Screening crystals of space group I4/mmm for a given value of Debye temperature

The Debye temperature of 14 crystals of space group I4/mmm is calculated one by one with PBEsol in the unnamed plane-wave code until one comes within 20.00 K of 534.78 K.

The following table lists the mean nearest-neighbour distance of each candidate, taken from earlier calculations.

| candidate | mean nearest-neighbour distance (Å) |
|---|---|
| NbSi2 | 2.669 |
| Fe2Ni5Pd | 2.512 |
| TaNb2 | 2.828 |
| K4IBr2Cl | 3.447 |
| Ta3NbC4 | 2.216 |
| NiCu2Ru | 2.540 |
| Sc2Zn4FeGe2 | 2.571 |
| Nb4Sn3 | 2.908 |
| LaFe2As2 | 2.467 |
| Ti2MoN3 | 2.097 |
| Ca4P2O | 2.504 |
| AgRu3 | 2.670 |
| FeCo8 | 2.430 |
| MoSi2 | 2.586 |

Since earlier results for crystals of space group I4/mmm show that those with a larger mean nearest-neighbour distance mostly have a lower Debye temperature, the mean nearest-neighbour distance of each candidate offered a guide to where its Debye temperature would lie.

The first result is that of TaNb2: 261.76 K. The result is too low. Turning to a smaller mean nearest-neighbour distance, the next candidate is FeCo8 (2.430 Å), which gives 521.68 K. The crystal therefore meets the condition, and no further candidates need to be checked.